Goal: find the strain along [010] under uniaxial stress at which ZnGeN2 (Pna2_1) has a volume per atom of 11.719 Å³ within 0.007 Å³, using CHGNet 0.3.0 calculations in the chgnet package. At settings other than -1.5, 0, +1.5 and +3 %, no runs can be done.

Starting at 0 % yields 11.680 Å³. Next is +3 %, chosen because stretching a crystal usually gives it more volume and the value so far is too low. It gives 11.763 Å³. From the last two results, a straight line suggests roughly +1.4 %. The nearest choice is +1.5 %, which gives 11.721 Å³. This falls within the tolerance, so the search for 11.719 Å³ ends with three runs.